Finding the pressure that gives CdSe (wurtzite) the wanted c-axis lattice thermal conductivity at 300 K

At which pressure does the c-axis lattice thermal conductivity at 300 K of CdSe (wurtzite) come to 7.6 W/(m K), within 0.1 W/(m K)? Calculations with PBEsol in VASP answer this. Keep in mind that calculations are possible at 0, 0.5, 1 and 1.5 GPa only.

We start at 1 GPa and obtain 7.3 W/(m K). This is too low, and a single run does not show which way to go, so a second run is made at 0.5 GPa. It gives 7.7 W/(m K). The target of 7.6 W/(m K) is now met within the tolerance, and the search is complete. Exactly 7.6 W/(m K) corresponds, by interpolation between the runs, to about 0.625 GPa.